Which of the 14 crystals of space group R3m reaches a mean nearest-neighbour distance of 2.04 Å, within 0.03 Å? To answer this, WC calculations in SIESTA 5.4.2 are run for one candidate at a time.

Already known for all candidates, the mean atomic mass is listed below.

```
candidate    mean atomic mass (u)
Si2GeC                       35.2
InBAsP                       57.9
HgSnCO                       86.8
ZnAlSbTe                     85.4
AlIn3As4                     83.9
TiSnPb2O6                    67.7
SiC                          20.0
Mg2Zn3Se2S3                  49.9
Al2SbAs                      62.7
AlIn3Sb4                    107.3
Hg2TeSe                     151.9
Al3InP4                      40.0
AlIn3P4                      61.9
GaIn3P4                      67.3
```

In earlier results for crystals of space group R3m, the mean nearest-neighbour distance is mostly larger where the mean atomic mass is higher. This is used to choose the next candidate.

1. Starting with HgSnCO, the calculation gives 2.10 Å.
2. The value lies above the target, so the search turns to a lower mean atomic mass and takes AlIn3As4, at 83.9 u. This gives 2.58 Å.
3. The result for AlIn3As4 moved away from the target, against the rule of thumb, so the mean atomic mass is not all that counts. The search continues. With the result too high, SiC is chosen for its lower mean atomic mass of 20.0 u. It yields 1.90 Å.
4. From a linear estimate through the last two results, the target lies near a mean atomic mass of 33.2 u. The closest remaining candidate is Si2GeC, at 35.2 u, which gives 2.04 Å.

This crystal is the one the search was looking for, found after four runs.